Problem: which of the 12 crystals of space group R-3m has a maximum zone-centre phonon frequency without LO shift of 765.11 cm⁻¹, to within 20.00 cm⁻¹? The maximum zone-centre phonon frequency without LO shift is calculated with PBEsol in the unnamed code, one candidate at a time.

We begin with the volume per atom of each candidate, known from earlier calculations.

| candidate | volume per atom (Å³) |
|---|---|
| NiAuO2 | 11.152 |
| Cs4TiGeCl12 | 29.510 |
| Ca3MgC4N8 | 13.334 |
| La2Mg17 | 24.320 |
| ScTaC2 | 11.434 |
| CuPdO2 | 10.919 |
| YScIn2N4 | 12.610 |
| LiScO2 | 12.326 |
| Ti3Co4Pt | 12.414 |
| AlGaCu2O4 | 10.398 |
| YHfC2 | 13.844 |
| AlCuS2 | 18.241 |

We are guided by earlier results for crystals of space group R-3m: where the volume per atom is larger, the maximum zone-centre phonon frequency without LO shift is mostly lower.

1. Candidate 1 is NiAuO2, with a maximum zone-centre phonon frequency without LO shift of 569.88 cm⁻¹.
2. Since the value falls short of the target, we choose a smaller volume per atom: AlGaCu2O4 (10.398 Å³), which gives 773.69 cm⁻¹.

That is close enough to the target, so this crystal is the answer.